Among 14 crystals that contain aluminium, one is wanted with an effective electron mass of 0.581 mₑ, give or take 0.020 mₑ. The effective electron mass comes from r2SCAN calculations in VASP 6.6.1, run for one candidate at a time.

Here are the candidates together with their band gap, as found in earlier calculations.

| candidate | structure | band gap (eV) |
|---|---|---|
| Al3Ga2In2As7 | I-4m2 | 1.236 |
| BaHfAl2O6 | P4/mmm | 2.501 |
| MgAl4CdO8 | F-43m | 4.332 |
| Sc2AlGaN4 | P3m1 | 3.143 |
| TaAlSn2O6 | Fm-3m | 2.241 |
| YAl2GaN4 | C2/m | 2.326 |
| Al2CuAuSe4 | I-4 | 1.061 |
| ScAl2GaS6 | R3 | 1.857 |
| Al3GaSb2AsP | Pm | 1.068 |
| Al2Ga2InAs5 | R3m | 0.718 |
| Al2Hg3S6 | R3 | 1.501 |
| AlIn4As4P | Cm | 0.626 |
| Y2Al3InN6 | C2/m | 1.905 |
| TaNbAl2O8 | Immm | 2.027 |

The choice here is guided by earlier results for crystals that contain aluminium, where a larger band gap has mostly come with a larger effective electron mass. The search starts with Al3Ga2In2As7, which gives 0.084 mₑ. Too low. Moving to a larger band gap, the next choice is BaHfAl2O6 (2.501 eV), which yields 0.581 mₑ. So this is the crystal in question, and the search stops after two runs.